This search examines 13 crystals of space group Pmm2 that contain phosphorus for a shear modulus of 23 GPa, with a tolerance of 3 GPa. Each candidate is calculated individually with PET-OMAD-S, using UPET. Earlier calculations provide the formation energy for every candidate, as given in the following table.

```
candidate     formation energy (eV/atom)
AlGa3Sb2P2                       −0.2216
Al4SbP2N                         −0.4994
Al2Ga2PN3                        −0.7479
Al2InAuP4                        −0.2135
B4SbAs2P                          0.0097
In8SbAs6P                        −0.1734
Al6Sb3AsP2                       −0.2746
Al4SbAs2P                        −0.3669
TaNb5P6                          −1.0833
In4As3P                          −0.1968
Al4GaInAs4P2                     −0.3965
Al3InAs3P                        −0.3866
GaIn3Sb3P                        −0.0910
```

Earlier results for crystals of space group Pmm2 that contain phosphorus show that those with a higher formation energy mostly have a lower shear modulus. This guides the choice of candidates.

The first candidate is Al3InAs3P, with a calculated shear modulus of 34 GPa.

This is too high, so a crystal with a higher formation energy is taken next. The choice is Al6Sb3AsP2, with a formation energy of −0.2746 eV/atom, and it gives 32 GPa.

The value is above the target. A higher formation energy is therefore sought, and In8SbAs6P (−0.1734 eV/atom) is calculated next, giving 25 GPa.

This result matches the target within the tolerance, so the crystal is the one being looked for. The search required three runs.